Finding the share of Ga replaced by In that gives GaAlP2 (R3m) a chosen volume per atom

Using tblite with GFN1-xTB, we search for the share of Ga replaced by In at which the volume per atom of GaAlP2 (R3m) equals 23.499 Å³ within 0.200 Å³. The runs are restricted to 0, 33.3, 66.7 and 100 %, and no other settings can be used.

Starting at 66.7 %, we obtain 23.038 Å³. Since the value is too low and one run cannot indicate the direction, we try 100 % next. This gives 23.792 Å³. No available setting meets the target. The results for the neighbouring settings 66.7 % and 100 % bracket 23.499 Å³, yet both lie outside the tolerance. The best we can do is 100 %, which gives 23.792 Å³, and linear interpolation puts the target at roughly 87 %.